Picking out one of the lithium vacancies by its defect formation energy

Which of 11 lithium vacancies has a defect formation energy of 0.628 eV, within 0.100 eV? To find out, we calculate the defect formation energy with PBE in GPAW, one candidate at a time. The table below lists the outward shift of the neighbours for each candidate, taken from earlier calculations.

\begin{tabular}{lrrr}
\hline
candidate & crystal structure & defect & mean outward shift of neighbours (Å) \\
\hline
LiBeAs & P4/nmm & Li vacancy, cell of 47 atoms & -0.014 \\
Li4BrCl3 & R-3m & Li vacancy (next to 6 Cl), cell of 31 atoms & 0.068 \\
LiYGa4 & P-6m2 & Li vacancy, cell of 35 atoms & -0.021 \\
Li2ReCl6 & – & Li vacancy, sheet, cell of 35 atoms & 0.051 \\
LiBe2 & cubic Laves & Li vacancy, cell of 47 atoms & -0.004 \\
Li3Sb & Fm-3m & Li vacancy (next to 4 Li and 4 Sb), cell of 31 atoms & -0.386 \\
Li2Zn & R3m & Li vacancy (site 2 of 2), cell of 26 atoms & -0.030 \\
Li & bcc & Li vacancy, cell of 53 atoms & -0.194 \\
Li2BrCl & R-3m & Li vacancy, cell of 27 atoms & 0.085 \\
Li4Fe3MoP4 & Amm2 & Li vacancy (next to 3 Fe, 4 Li, 1 Mo and 5 P), cell of 23 atoms & -0.024 \\
LiBr & rock salt & Li vacancy, cell of 53 atoms & 0.082 \\
\hline
\end{tabular}

For lithium vacancies, earlier results show that the outward shift of the neighbours and the defect formation energy mostly rise together, so that a larger outward shift of the neighbours goes with a higher defect formation energy. We used this trend to pick the next candidate. First we calculate the Li vacancy in LiYGa4, which gives 0.878 eV. That is too high. The next candidate should have a smaller outward shift of the neighbours, so we choose the Li vacancy in Li4Fe3MoP4, with -0.024 Å, and obtain 1.481 eV. The result for the Li vacancy in Li4Fe3MoP4 moved away from the target, against the rule of thumb. So the outward shift of the neighbours is not all that counts, and we continue the search. We need to bring the value down, so the next crystal should have a smaller outward shift of the neighbours. We pick the Li vacancy in Li2Zn (-0.030 Å) and get 0.553 eV. So this is the crystal that was sought, and the search ends at this point.